**Search among crystals of space group R3m for a given minimum optical phonon frequency**

The question is which of 14 crystals of space group R3m reaches a minimum optical phonon frequency of 129 cm⁻¹ to within 6 cm⁻¹. Candidates are calculated one after another with PBE in VASP. Earlier calculations give the following values of volume per atom for the candidates.

| candidate | volume per atom (Å³) |
|---|---|
| MgSe | 26.893 |
| MgHgS2 | 24.933 |
| GaInCdO4 | 13.319 |
| Al2O3 | 9.305 |
| ScAlSb2 | 33.184 |
| Si4PbC5 | 11.956 |
| MgAlGaO4 | 10.632 |
| NaBiTeSe | 30.551 |
| In4As3P | 28.825 |
| Mg5Se2S3 | 24.536 |
| MgGeSeS | 20.802 |
| KNbO3 | 13.405 |
| BiAs | 28.950 |
| In2AsN | 22.244 |

Among crystals of space group R3m, earlier calculations indicate that a larger volume per atom usually goes with a lower minimum optical phonon frequency, and the search is guided accordingly.

The first candidate is MgGeSeS, and its minimum optical phonon frequency comes out at 65 cm⁻¹. The result falls short of the target. The next candidate therefore has a smaller volume per atom: Si4PbC5 (11.956 Å³), which gives 76 cm⁻¹. This is too low, so a crystal with a smaller volume per atom is taken next: Al2O3, with 9.305 Å³. It gives 220 cm⁻¹. Linear estimate from the last two results: a volume per atom of about 10.980 Å³. The closest candidate left is MgAlGaO4, at 10.632 Å³, which gives 128 cm⁻¹. This crystal is therefore the one sought, and no further candidates are examined.